We determine, with PBEsol in Quantum ESPRESSO 7.5, the biaxial strain in the (110) plane at which CsAu (CsCl type) attains a phonon-limited hole mobility at 300 K normal to the strained plane of 440.53 cm²/(V s) to within 10.00 cm²/(V s). For the mobility, the bands were fitted to HSE06 in VASP, and the electron–phonon couplings come from a GGA in Quantum ESPRESSO. Calculations are available only at -2.4, -1.2, 0, +1.2 and +2.4 %.

The run at 0 % returns 379.68 cm²/(V s).

Since the result is too low and a single run fixes no direction, +2.4 % is tried next and gives 303.78 cm²/(V s).

The linear estimate is about -1.9 %. Its nearest available setting, -2.4 %, returns 499.67 cm²/(V s).

Linear estimation puts the target at about -1.0 %. The nearest setting available is -1.2 %, giving 441.28 cm²/(V s).

This is within tolerance of the target, and no further runs are needed.